The task is to find, among 8 crystals of space group P6_3/mmc that contain arsenic, one with an elastic constant C11 of 119 GPa within 6 GPa. Each candidate is calculated in turn with PBE in VASP. From earlier calculations, the candidates have the mean nearest-neighbour distances shown in the table.

```
candidate  mean nearest-neighbour distance (Å)
Na3As                                   2.9632
NaBeAs                                  2.5286
Li3As                                   2.5480
NaCuAs                                  2.6350
TiAs                                    2.5680
LiBeAs                                  2.4187
NaMgAs                                  2.8240
K3As                                    3.3999
```

To choose the next candidate, use the trend seen earlier for crystals of space group P6_3/mmc that contain arsenic: those with a larger mean nearest-neighbour distance mostly have a lower elastic constant C11. For K3As, the first candidate, the calculation gives 22 GPa. Below the target: a smaller mean nearest-neighbour distance is needed, and NaMgAs, at 2.8240 Å, gives 91 GPa. From the last two results, a linear estimate points to a mean nearest-neighbour distance of about 2.5903 Å. Of the remaining crystals, TiAs, at 2.5680 Å, is nearest. It gives 183 GPa. Drawing a straight line through the last two results gives a mean nearest-neighbour distance of about 2.7461 Å for the target. Next, then, is NaCuAs (2.6350 Å), with 115 GPa. Since this result meets the target within the tolerance, this crystal is the answer.